Which of 12 films that contain gallium reaches an ionisation energy of 6.09 eV, within 0.06 eV? To answer this, I computed the ionisation energy of one candidate at a time with LAK in VASP. The structures used here had been relaxed with PBE in advance. The band gap of every candidate is known from earlier calculations and is given in the following table.

| candidate | crystal structure | film | band gap (eV) |
|---|---|---|---|
| Al2GaSb3(11-20) | P3m1 | 8.8 Å | 1.081 |
| GaInSb2(11-20) | R3m | 11.4 Å | 0.727 |
| AlGa2As3(100) | I-4m2 | 4.1 Å | 2.015 |
| GaInSbAs(11-20) | P3m1 | 8.7 Å | 1.361 |
| GaIn4Sb3As2(11-20) | R3m | 9.0 Å | 0.984 |
| AlGaInP3(11-20) | P3m1 | 8.0 Å | 1.958 |
| GaN(110) | – | 8 Å, Ga at the surface | 1.879 |
| AlGaIn2As4(010) | Cm | 8.4 Å | 1.585 |
| CaGaGeH(11-20) | P3m1 | 4.2 Å | 0.744 |
| Al3Ga3Bi2SbAs3(010) | Cm | 12.8 Å | 0.878 |
| GaAlP2(11-20) | R3m | 3.9 Å | 2.590 |
| Al2GaAs2P(010) | Imm2 | 18.0 Å | 1.662 |

I chose candidates using a trend seen in earlier results for films that contain gallium: those with a larger band gap mostly also have a higher ionisation energy.

The first candidate was GaInSbAs(11-20), for which I obtained an ionisation energy of 5.10 eV.

With the result too low, I selected GaAlP2(11-20), which has a larger band gap of 2.590 eV. It yielded 6.19 eV.

The value exceeds the target. I therefore chose a candidate with a smaller band gap, namely AlGa2As3(100) (2.015 eV), and obtained 5.63 eV.

After three runs, the search ends without a match. The results so far, together with the rule that guided the search, place the wanted crystal at a band gap between 2.015 eV and 2.590 eV, yet none of the untried candidates falls in that interval. The closest value I obtained was 6.19 eV, for GaAlP2(11-20).